The aim was a volume per atom of 22.60 Å³ for Ga4Sn3Pb (I-42m), to within 0.03 Å³, by adjusting the pressure. The calculations used PBEsol in the unnamed plane-wave code. Please keep in mind that only 0, 0.5, 1 and 1.5 GPa can be computed. Intermediate settings are not accessible.

At 0 GPa, the calculation gives 23.20 Å³. At this point the result is too high. It is known that pressure lowers the volume per atom, so the search moves to 1 GPa. This gives 22.79 Å³.

Linearly, the target would be reached at about 1.46 GPa. The nearest setting available is 1.5 GPa, and it yields 22.60 Å³. The search ends here, with 22.60 Å³ at 1.5 GPa, after three runs.